The question is at which strain along [1-100] under uniaxial stress the volume per atom of Sc3GaO6 (R3) comes to 10.876 Å³, within 0.006 Å³. It was answered by calculations with LDA using VASP 6.6.1. No settings other than 0, +1.2, +2.4 and +3.6 % can be used in the calculations.

At 0 %, the first calculation yielded 10.804 Å³. Because stretching a crystal usually gives it more volume, a value that is too low indicates on which side the next setting should lie. Accordingly, +1.2 % was tried, with a result of 10.842 Å³. A linear estimate from the last two runs places the target near +2.3 %. The run was made at +2.4 %, the closest setting available, and gave 10.880 Å³. This result is within the tolerance, so the search was concluded.